### Volume per atom of Na (hcp) as a function of share of Na replaced by Mg

We determine, with PBEsol calculations in VASP 6.6.1, the share of Na replaced by Mg that brings the volume per atom of Na (hcp) to 23.888 Å³ within 0.500 Å³. The available settings are limited to 16.7, 66.7, 83.3 and 100 %.

A first calculation at 100 % gives 22.470 Å³. Settings on only one side remain after the first run, at an extreme setting, returned a value that is too low. Running 83.3 % next gives 23.840 Å³. The result lies within the tolerance, so the search stops here.